# Strain along [110] under uniaxial stress as a means of adjusting the volume per atom of NaBr (rock salt)

Calculations with PBEsol in VASP were used to find the strain along [110] under uniaxial stress at which NaBr (rock salt) has a volume per atom of 25.966 Å³, within 0.020 Å³. The accessible settings are restricted to -2, -1, 0, +1 and +2 %.

The starting point was 0 %, which gave 25.876 Å³. So far the result is too low. It is known that stretching a crystal usually gives it more volume. The search therefore moves to +1 %. There the value is 25.979 Å³. This meets the tolerance. In total, the search required two runs.